### Band gap of B6PN5 (Cm) as a function of biaxial strain in the (010) plane

For B6PN5 (Cm), the biaxial strain in the (010) plane is sought at which the band gap equals 1.15 eV within 0.02 eV. All runs use LDA in the unnamed plane-wave code. The geometries used here come from an earlier relaxation with r2SCAN. Runs exist for -2, -1, 0, +1 and +2 % only.

The first run, at 0 %, gives 1.23 eV. This is too high. A single run does not show which way to go, so a second run is made at +2 %. It gives 1.05 eV.

A straight line through the last two runs reaches the target at about +0.9 %. The nearest available setting is +1 %, which gives 1.14 eV. With that, the result lies within the tolerance, and the search stops after three runs.

Listed in order of execution, the runs are as follows.

```
strain (%)  band gap (eV)
0                    1.23
2                    1.05
1                    1.14
```